The question here is which biaxial strain in the (001) plane gives Mg3CuO4 (Pm-3m) an in-plane stress of -2.8 GPa, within 0.3 GPa. We calculate the in-plane stress with PBEsol, using GPAW. Only the settings -1, -0.5, +0.5 and +1 % are open to us for calculations.

We start at +1 % and obtain 3.0 GPa. The current value is too high, and more stretching needs more tensile stress. The next setting is therefore -0.5 %. It returns -1.7 GPa. A linear estimate from the last two points puts the target at about -0.85 %. The closest setting available is -1 %, and it yields -3.4 GPa. The search ends here without a setting that works. Between -1 % and -0.5 % the result crosses -2.8 GPa, but both values fall outside the tolerance. Of the two, -1 % comes closest with -3.4 GPa. A straight line between them hits the target at roughly -0.82 %.

The following table summarises each run of this search in the order it takes place.

```json
[
  {"strain (%)": 1, "in-plane stress (GPa)": 3.0},
  {"strain (%)": -0.5, "in-plane stress (GPa)": -1.7},
  {"strain (%)": -1, "in-plane stress (GPa)": -3.4}
]
```